Which of 8 films with (010) faces that contain nitrogen has an ionisation energy of 5.1 eV, within 0.1 eV? We calculate the ionisation energy with r2SCAN in the unnamed plane-wave code, one candidate at a time. All structures enter these calculations after a prior relaxation with PBE. Previous calculations provide the band gap of all candidates, and the following table summarizes them.

\begin{tabular}{lrrr}
\hline
candidate & crystal structure & film & band gap (eV) \\
\hline
AlWMo2N4(010) & Cm & 6.2 Å & 0.24 \\
GaIn3N4(010) & Cm & 3.5 Å & 1.42 \\
AlGaIn3As3N2(010) & Cm & 3.9 Å & 2.08 \\
AlGaIn3Sb3N2(010) & Cm & 8.0 Å & 0.60 \\
Ga3InN4(010) & Cm & 6.6 Å & 1.47 \\
TaAlN2O(010) & Cc & 12.2 Å & 1.77 \\
ScAlGaN3(010) & C2/c & 13.9 Å & 1.68 \\
Sc3Al2N5(010) & Immm & 8.9 Å & 1.25 \\
\hline
\end{tabular}

Earlier results for films with (010) faces that contain nitrogen show that those with a larger band gap mostly have a higher ionisation energy. This guides the choice of candidates.

1. We take Sc3Al2N5(010) first and obtain an ionisation energy of 4.0 eV.
2. We are below the target and move to AlGaIn3As3N2(010), whose band gap of 2.08 eV is larger. This gives 5.7 eV.
3. A straight line through the last two results puts the target at a band gap of about 1.79 eV. Among the remaining candidates, TaAlN2O(010) comes nearest (1.77 eV), and it gives 5.3 eV.
4. The last two results, joined by a straight line, point to a band gap of about 1.61 eV. Of the candidates left, ScAlGaN3(010) (1.68 eV) comes closest, and its calculation returns 4.3 eV.

This search does not reach its target of 5.1 eV. After four runs, the results and the guiding rule confine the band gap of the wanted crystal to values between 1.68 eV and 1.77 eV, a range that no untried candidate occupies. The value nearest to it is 5.3 eV, obtained for TaAlN2O(010).